### Locating a target mean nearest-neighbour distance among crystals of space group Cmmm

Which of 14 crystals of space group Cmmm has a mean nearest-neighbour distance of 2.703 Å, within 0.030 Å, is determined with HSE06 in the unnamed code, the mean nearest-neighbour distance being calculated for one candidate at a time.

The mean atomic mass of each candidate is already known and is listed below.

| candidate | mean atomic mass (u) |
|---|---|
| HfMo2N | 96.10 |
| HfTi2N | 72.06 |
| HfSnO4 | 60.20 |
| TaNb | 136.93 |
| BaCo2O3 | 50.53 |
| Ba3Ni | 117.67 |
| NbMo | 94.43 |
| Hf4C3O | 95.75 |
| V4C3O | 31.98 |
| ZrNb3C4 | 52.25 |
| SrZn2O3 | 44.40 |
| TiNbPd14 | 101.92 |
| Hf4CN3 | 96.00 |
| TaW | 182.39 |

The choice is guided by earlier results for crystals of space group Cmmm, in which those with a higher mean atomic mass mostly have a larger mean nearest-neighbour distance.

1. For Hf4CN3, taken first, the mean nearest-neighbour distance is found to be 2.265 Å.
2. This is too low, so a crystal with a higher mean atomic mass is taken next: TaNb, with 136.93 u. It gives 2.846 Å.
3. Linear estimation from the last two results gives a mean atomic mass of about 126.86 u. The nearest remaining candidate, Ba3Ni (117.67 u), is calculated and gives 3.089 Å.
4. The value obtained for Ba3Ni does not follow the expected tendency and moves away from the target. The mean atomic mass alone is thus not decisive, and the search proceeds. Since the target has been exceeded, HfMo2N is chosen for its lower mean atomic mass of 96.10 u, and it gives 2.135 Å.
5. The last two results, joined by a straight line, suggest a mean atomic mass of about 108.94 u. Among those left, TiNbPd14 (101.92 u) is closest, and it gives 2.723 Å.

This crystal matches the target of 2.703 Å, and the search is stopped.